I wanted the biaxial strain in the (0001) plane at which BaTl2 (P6_3/mmc) has a volume per atom of 32.31 Å³, to within 0.04 Å³. To find it, I ran LDA in SIESTA. The only settings available for runs are 0, +0.5, +1 and +1.5 %.

First run: +0.5 %, result 32.22 Å³. The result so far is too low. Since stretching a crystal usually gives it more volume, I moved to +1 %, which gives 32.42 Å³. The search ends without a match. The target of 32.31 Å³ lies between the results for +0.5 % and +1 %, which are neighbouring settings, but neither is within the tolerance. The closest is +0.5 %, with 32.22 Å³. A straight line between the two results reaches the target at about +0.73 %.